## TiNbSi2 (Immm): strain along [010] under uniaxial stress needed for a given Fermi velocity

For TiNbSi2 (Immm), the question is which strain along [010] under uniaxial stress gives a Fermi velocity of 5.281 ×10⁵ m/s within 0.010 ×10⁵ m/s. Each run is an optB88-vdW calculation in SIESTA 5.4.2. The geometries were relaxed with PBEsol prior to these calculations. Calculations are available only at -3.6, -2.4, -1.2 and 0 %.

Starting at -3.6 %, the run gives 5.075 ×10⁵ m/s.

A value below the target at the end of the range leaves only one direction open. The run with -2.4 % comes next and gives 5.101 ×10⁵ m/s.

Right direction, not far enough: the next run is at -1.2 %, giving 5.169 ×10⁵ m/s.

The last two results, joined by a straight line, point to about +0.8 %. At 0 %, the nearest setting, the result is 5.279 ×10⁵ m/s.

The result lies within the tolerance, and the search stops here.